At which biaxial strain in the (0001) plane does the volume per atom of NbV2MoS6 (R3) come to 17.032 Å³, within 0.010 Å³? We find out with MACE-MPA-0 in MACE. Our data set gives results at 0, +0.5, +1 and +1.5 % only.

The search starts at +1 %, with a result of 17.119 Å³. Here stretching a crystal usually gives it more volume. Our result is too high, so +0.5 % is the sensible next step. It yields 17.027 Å³. That is close enough to 17.032 Å³, and we stop here after two runs.